## Finding the pressure that gives YNbO4 (P2_1) a chosen volume per atom

Calculations with SevenNet-0 in SevenNet 0.13.0 are used to find out at which pressure the volume per atom of YNbO4 (P2_1) equals 11.98 Å³, within 0.03 Å³. Only the following settings are available for runs: 0, 1.5, 3 and 6 GPa.

We begin at 0 GPa and obtain 12.50 Å³. Here pressure lowers the volume per atom. With the value so far too high, that places the next run at 3 GPa, and the result there is 12.24 Å³.

The linear estimate from the last two runs is about 6.0 GPa. The nearest setting we can use is 6 GPa, and it yields 11.97 Å³. Since this is within the tolerance, the search is finished after three runs.

The table below lists every run described above, in the order in which it was carried out.

| pressure (GPa) | volume per atom (Å³) |
|---|---|
| 0 | 12.50 |
| 3 | 12.24 |
| 6 | 11.97 |